The question is at which share of Sr replaced by Ca the density of Sr (fcc) reaches 1.753 g/cm³, within 0.070 g/cm³. This can be answered with calculations using MACE-MPA-0 in MACE 0.3.16. Only the following settings can be run: 0, 12.5, 62.5, 75 and 100 %.

The first calculation is at 75 % and yields 1.899 g/cm³.

This is too high. One run does not show which direction to move in, so the second run is at 62.5 %, giving 2.052 g/cm³.

That moved away from the target, so I went to the other side, to 100 %, which gives 1.562 g/cm³.

Between the neighbouring settings 75 % and 100 % the result passes through 1.753 g/cm³, but neither run lands within tolerance, so no setting qualifies. The nearest is 75 %, giving 1.899 g/cm³. A linear estimate between the two places the target near 86 %.